Finding the biaxial strain in the (0001) plane that gives ZrMn2Ru4Mo (R-3m) a chosen density

The question is which biaxial strain in the (0001) plane brings the density of ZrMn2Ru4Mo (R-3m) to 9.508 g/cm³, within 0.020 g/cm³. Calculations with PET-OMat-S in UPET answer it. Runs are possible only at -1.5, -0.75, 0, +0.75 and +1.5 %.

Run one is at 0 %. It gives 9.687 g/cm³.

The value so far is too high. It is known that stretching a crystal usually lowers its density. This points to +0.75 %. The run there gave 9.602 g/cm³.

A straight line through the last two runs reaches the target near +1.58 %. The nearest available setting is +1.5 %. It gives 9.516 g/cm³.

This meets the target of 9.508 g/cm³ within the tolerance. The search stops after three runs.